This entry follows a search among 11 crystals that contain zinc for a volume per atom of 11.9 Å³, to within 0.5 Å³. Each candidate was calculated in turn with SevenNet-0+D3(BJ) in SevenNet. The mean atomic mass of every candidate is already known and is listed below.

```
candidate      structure  mean atomic mass (u)
TaZnSbO6           F-43m                 51.56
Mg4ZnCdO6           P2/m                 30.92
ZnGa2SiAs4         I-42m                 66.57
Mg2ZnCl6            C2/m                 36.30
SrZnAsF           P4/nmm                 61.73
Zn2BeCdTe2Se2       Cmm2                 83.17
Mg2ZnCdSeS3           Cm                 50.19
Zn5CdO6             Amm2                 44.61
MgZn3O4               Cc                 35.56
ZnTe            wurtzite                 96.49
MgZnCd2S4           P3m1                 55.34
```

The choice is guided by earlier results for crystals that contain zinc. In these, crystals with a higher mean atomic mass mostly also have a larger volume per atom.

First in line is ZnGa2SiAs4. Its volume per atom is 22.3 Å³. Since the value is too high, the next candidate should have a lower mean atomic mass. That is Mg4ZnCdO6, at 30.92 u, and it yields 10.1 Å³. A straight-line estimate through the last two results lands at a mean atomic mass of about 36.18 u. Since Mg2ZnCl6, at 36.30 u, is closest among the rest, it was run next and gave 22.1 Å³. The last two results, joined by a straight line, suggest a mean atomic mass of about 31.73 u. The nearest candidate still available is MgZn3O4 at 35.56 u. It gives 12.1 Å³. This crystal is the one we were looking for, so the search stops here.